Locating the pressure at which Mg2TeS (P4/mmm) attains a required lattice parameter c

This section describes a search for the pressure at which the calculated lattice parameter c of Mg2TeS (P4/mmm) equals 5.3691 Å within 0.0090 Å. All runs used PBEsol as implemented in VASP. Runs are available at 0, 2, 4 and 8 GPa and at no other settings.

The initial setting of 0 GPa results in 5.5622 Å. The value obtained so far is too high. Since pressure usually shortens the lattice parameters, the next run was made at 4 GPa, which gives 5.4570 Å. The last two values, joined by a straight line, point to about 7.3 GPa. Since 8 GPa is the closest available setting, it was used next and gives 5.3727 Å. This meets the target within the tolerance, and the search is therefore complete.